The question here is which of 14 crystals of four elements has a density of 5.7 g/cm³, within 0.2 g/cm³. The density is calculated with PBEsol in VASP, for one candidate at a time.

The table below lists the mean atomic mass, already known, for each of the candidates.

```
candidate            mean atomic mass (u)
YSc4In2N7 (R3m)                      42.6
Sc2AlGaO6 (R3)                       28.3
TaNbCN (P321)                        75.0
AlFe3Co2Ni2 (I4mm)                   53.7
Zn2CdHgTe4 (Cm)                     119.3
TiTa2CN2 (P-3m1)                     75.0
BaMnAsP (I4/mmm)                     74.5
AlCuAgPd (F-43m)                     76.2
Zr5HfC2N4 (Pm)                       59.6
Sc2Al2InN5 (I4/mmm)                  32.9
CaMg2C3N6 (C2/m)                     17.4
SrEu2P2O8 (R-3m)                     44.7
Rb4PdPtC4 (C2/m)                     69.1
SiSnPbC (Pmm2)                       91.5
```

Earlier results for crystals of four elements show that those with a higher mean atomic mass mostly have a higher density as well, and this guides the choice among the candidates.

Taking Zn2CdHgTe4 as the first candidate, we obtain a density of 6.4 g/cm³. The value is above the target, and the next candidate is therefore SiSnPbC, whose mean atomic mass of 91.5 u is lower. Its result is 6.9 g/cm³. Contrary to the rule of thumb, SiSnPbC takes the result further from the target, which shows that the mean atomic mass is not the only factor at work. We continue the search all the same. To bring the result down, a crystal with a lower mean atomic mass is chosen, namely AlCuAgPd at 76.2 u, and it yields 9.0 g/cm³. That AlCuAgPd moves the result away from the target runs against the rule of thumb and indicates that more than the mean atomic mass is involved. The search continues from here. Being too high, this points towards a lower mean atomic mass. The candidate YSc4In2N7, with a mean atomic mass of 42.6 u, gives 5.9 g/cm³. The value lies within the tolerance, so this is the crystal the search was meant to find.